# A search over crystals that contain nickel for a given mean nearest-neighbour distance

Which of these 15 crystals that contain nickel has a mean nearest-neighbour distance of 1.95 Å, within 0.03 Å? To find out, I calculate the mean nearest-neighbour distance for one candidate at a time with PBEsol in VASP.

Below, each candidate is listed with its mean atomic mass, which was known beforehand.

| candidate | structure | mean atomic mass (u) |
|---|---|---|
| NiAsO3 | R3c | 36.32 |
| LiNi2P2 | I4/mmm | 37.25 |
| FeNiB2 | P2_1/m | 34.04 |
| Ta4NiPt | I422 | 162.93 |
| CoNiIrMo | Pmmm | 101.45 |
| CrNiBi2O6 | P4mm | 62.46 |
| Fe3CoNi2 | P3m1 | 57.31 |
| ZrAlNi2 | Heusler | 58.90 |
| Mn3NiP | P4/mmm | 50.90 |
| Ni3Pt2 | C2/m | 113.25 |
| Ni2SeO | P4/mmm | 53.09 |
| Ti3NbAl6Ni2 | P2/m | 42.98 |
| Ni2PI | P3m1 | 68.81 |
| Al2CoNi | Pmma | 42.90 |
| NiS | NiAs type | 45.38 |

What helps here is that, for crystals that contain nickel, earlier results show a higher mean atomic mass mostly going with a larger mean nearest-neighbour distance. I picked candidates on that basis.

First came Ti3NbAl6Ni2. Its mean nearest-neighbour distance came out at 2.56 Å. Since the result is above the target, I moved to a lower mean atomic mass and took FeNiB2 (34.04 u), which gave 1.95 Å. Since that is close enough to 1.95 Å, this crystal is the one the search was meant to find, and the search ends after two runs.